**Picking a crystal by its band gap from crystals that contain magnesium**

Which of 11 crystals that contain magnesium has a band gap of 5.1 eV, within 0.2 eV? The band gap is calculated with GLLB-SC in GPAW, one candidate at a time. Relaxation of the structures had been done earlier, with r2SCAN. The candidates and their known mean atomic mass:

```
candidate            mean atomic mass (u)
MgZnSiO4 (C2/m)                        26
MgZnCd4S6 (P3m1)                       61
MgZnSe2 (R-3m)                         62
Mg3ZnS4 (Cm)                           33
MgGeP2 (I-42d)                         40
MgZn5Te6 (Pmm2)                        93
Mg2ZnCdSeS3 (Cm)                       50
Mg2Cd3Hg3Te8 (P222)                   126
MgCdS2 (R-3m)                          50
Mg4TiSnO8 (F-43m)                      28
MgGa2O4 (Imma)                         33
```

Guide for the choice: in earlier results for crystals that contain magnesium, the band gap was mostly smaller where the mean atomic mass was higher.

1. MgZnSe2 comes first and gives 1.2 eV.
2. The result is below the target. We move to a lower mean atomic mass and take MgZnSiO4 (26 u), which gives 6.0 eV.
3. Since that is too high, MgGeP2, with a higher mean atomic mass of 40 u, is next. Result: 2.5 eV.
4. From the last two results, a linear estimate puts the target near a mean atomic mass of 30 u. The next candidate is therefore Mg4TiSnO8, with 28 u. It gives 5.8 eV.
5. Above the target. Next is Mg3ZnS4, whose mean atomic mass is higher at 33 u, with a result of 5.0 eV.

This is the crystal that was looked for. Total: five runs.